### Selecting among crystals that contain antimony by their mean nearest-neighbour distance

Our target is a mean nearest-neighbour distance of 2.5269 Å, within 0.0200 Å, among 11 crystals that contain antimony. Candidates are calculated one at a time with MACE-MPA-0 in MACE.

For guidance we list the known mean atomic mass of each candidate:

```
candidate             mean atomic mass (u)
Al2Ga2Sb3P (Pm)                      73.71
Cu2Ag10Sn3Sb (Pm)                   105.23
Al2SbAs (P3m1)                       62.66
Al2Ga3InSb6 (P31m)                   92.38
Y2Pt2SbAs (R3m)                     127.44
LaCeAu2Bi2Sb2 (Pmm2)                166.81
ScGeSbSe4 (I-4m2)                    79.32
Ge3Sb4 (P31c)                       100.70
Cs2AuSbI6 (P4/mmm)                  134.59
Ba2LuSbO6 (Fm-3m)                    66.74
Ga4GeSb2Te (I-42m)                   90.33
```

We are guided by earlier results for crystals that contain antimony, in which a higher mean atomic mass mostly came with a larger mean nearest-neighbour distance.

Calculating Ge3Sb4 first, we find a mean nearest-neighbour distance of 2.7148 Å.

This is too high, so we turn to a crystal with a lower mean atomic mass: Al2Ga2Sb3P, whose mean atomic mass is 73.71 u. It gives 2.5335 Å.

This is close enough to 2.5269 Å to satisfy the tolerance, and we take this crystal as the result.